At which biaxial strain in the (001) plane does Fe3Ni5Pt2 (C2/m) have a volume per atom of 12.34 Å³, within 0.04 Å³? The calculations below, done with PET-OMat-S in UPET, answer this. Settings other than 0, +1.5, +3 and +4.5 % cannot be run.

Run one, at +1.5 %: 12.05 Å³. The value so far is too low. Since stretching a crystal usually gives it more volume, the next run was +3 %, which gave 12.37 Å³. This meets the target of 12.34 Å³ within the tolerance, and the search stops after two runs. Between the runs, interpolation gives 12.34 Å³ at about +2.86 %.